# Screening of crystals that contain palladium for a target elastic constant C12

Which of 8 crystals that contain palladium has an elastic constant C12 of 129.43 GPa, within 4.00 GPa? The elastic constant C12 is calculated with PBE in GPAW, one candidate at a time. For each candidate, the formation energy from earlier calculations is given in the table below.

| candidate | structure | formation energy (eV/atom) |
|---|---|---|
| LiPd | CsCl type | -0.41 |
| Li2PdH4 | I4/mmm | -0.30 |
| CoPdSi | half-Heusler | -0.37 |
| FePd | CsCl type | 0.06 |
| PdAs2 | Pa-3 | -0.31 |
| CdPd | CsCl type | -0.40 |
| Pd3Ru | Cu3Au type | 0.20 |
| Cu3Pd | Cu3Au type | -0.10 |

Earlier results for crystals that contain palladium show that a higher formation energy mostly goes with a higher elastic constant C12. This is used to guide the choice of candidates. A first calculation is made for FePd, giving 180.32 GPa. As the value lies above the target, Cu3Pd is selected, having a lower formation energy of -0.10 eV/atom. It gives 127.76 GPa. The target, 129.43 GPa, is met by this crystal, which is therefore the one sought.